## Finding one of the crystals that contain silicon with the wanted formation energy

We have been working through 11 crystals that contain silicon to find one with a formation energy of 0.273 eV/atom, within 0.050 eV/atom, by calculating the formation energy of each candidate in turn with LDA in SIESTA. For each of the candidates, the volume per atom is available from previous calculations, as shown below.

| candidate | structure | volume per atom (Å³) |
|---|---|---|
| AlSiTe | R-3m | 26.470 |
| CoPd3Si3Ge | Pm | 13.816 |
| SiPbBiSb | R3m | 30.190 |
| CoSi2 | I4/mmm | 11.478 |
| NbAlSiC | P-3m1 | 13.256 |
| Si7Ge3PbC5 | Pm | 14.292 |
| NaLiSi2Ge2N6 | Cm | 10.878 |
| ZrSi2 | Fddd | 16.006 |
| TiNb2Si6 | C222 | 13.975 |
| SiPN3 | Amm2 | 10.735 |
| BeSiAs2 | R3m | 18.538 |

Since earlier work on crystals that contain silicon found that a larger volume per atom usually accompanies a higher formation energy, the candidates were chosen with this in mind.

We began with ZrSi2 and obtained a formation energy of −0.659 eV/atom.

That was lower than wanted, so the search continued with SiPbBiSb, which has a larger volume per atom at 30.190 Å³. Its result was 0.243 eV/atom.

That matches the target of 0.273 eV/atom, and the search was complete.